Target minimum optical phonon frequency for TiS2 (CdI2 type): a scan over biaxial strain in the (0001) plane

We seek the biaxial strain in the (0001) plane for which the minimum optical phonon frequency of TiS2 (CdI2 type) equals 150 cm⁻¹ within 1 cm⁻¹. The calculations are done with PBE+D3(BJ) using VASP 6.6.1. Runs were possible only at the settings 0, +0.5, +1 and +1.5 %.

Run one is at +0.5 %, with a result of 161 cm⁻¹. The value is too high. A single run cannot show the trend, so we also run at 0 %. That gives 165 cm⁻¹. The last two runs suggest, on a straight line, a setting of about +1.88 %. The closest available choice is +1.5 %, which gives 150 cm⁻¹. The result falls within the tolerance. In total, the search took three runs.

Each run mentioned so far appears in the table below. Rows follow the order in which the runs were made.

<table>
<tr><th>strain (%)</th><th>min. optical phonon at Γ (cm⁻¹)</th></tr>
<tr><td>0.5</td><td>161</td></tr>
<tr><td>0</td><td>165</td></tr>
<tr><td>1.5</td><td>150</td></tr>
</table>